The aim of this part of the work was to locate the biaxial strain in the (0001) plane for which the minimum direct gap of MgScGaO4 (R3m) equals 3.270 eV within a tolerance of 0.004 eV. The calculations were carried out with LDA in CP2K 2026.2. All calculations were performed on structures that had previously been relaxed with PBEsol. Since runs are possible only at -1.6, -0.8, 0, +0.8 and +1.6 %, the answer is restricted to these values.

The first calculation, at 0 %, gives 3.221 eV. With the value below the target and only one run available, we probed the dependence with a calculation at −1.6 %, which gives 3.268 eV. This value lies within the tolerance, so the search was complete after two runs.